Finding the pressure at which the mean nearest-neighbour distance of YZrPt4 (F-43m) is 2.7845 Å, within 0.0030 Å, took several PBEsol calculations in GPAW, which I describe below. I should add that I can only run the calculations at 0, 5, 10 and 15 GPa and at nothing in between.

To begin with I tried 0 GPa, which gave 2.8078 Å.

Since the value was too high and pressure usually brings the atoms closer together, the sensible next step was 10 GPa. It gave 2.7670 Å.

On a straight line through the previous two points the target falls at about 5.7 GPa. Taking the nearest setting, 5 GPa, gave 2.7863 Å.

Since this lies within the tolerance, the search was complete after three runs.